Which biaxial strain in the (001) plane brings the in-plane stress of BiSbTe3 (P2_1/m) to -0.66 GPa? We accept anything within 0.06 GPa. To find out, we run PBE+D3(BJ) in VASP 6.6.1. Nothing between the listed points is computed. The available settings are -1, -0.5, +0.5 and +1 %.

At -0.5 %, the first run gives -0.33 GPa.

Right now we are too high. From physics, more stretching needs more tensile stress. So the next run should use -1 %. That run gives -0.67 GPa.

That is close enough to the target. The search took two runs.